This report tracks a search: we vary the pressure for Nb2Mo2CN3 (P3m1) until its lattice parameter c reaches 11.456 Å within 0.003 Å, calculating with r2SCAN in VASP 6.6.1. At present the workflow accepts just the settings 0, 1.5, 3, 4.5 and 6 GPa.

Our first run uses 0 GPa and returns 11.500 Å. The current value is too high, and pressure usually shortens the lattice parameters. The next run therefore uses 1.5 GPa and returns 11.487 Å.

By a linear estimate, the target lies at about 5.1 GPa. The run at 4.5 GPa, the nearest available setting, gives 11.461 Å. We move in the right direction but fall short, so the next run is at 6 GPa, further on. It yields 11.448 Å. The results for the neighbouring settings 4.5 GPa and 6 GPa straddle 11.456 Å, and neither is close enough. The search settles on 4.5 GPa, the closer of the two, with 11.461 Å. A linear fit between them reaches the target at about 5.1 GPa.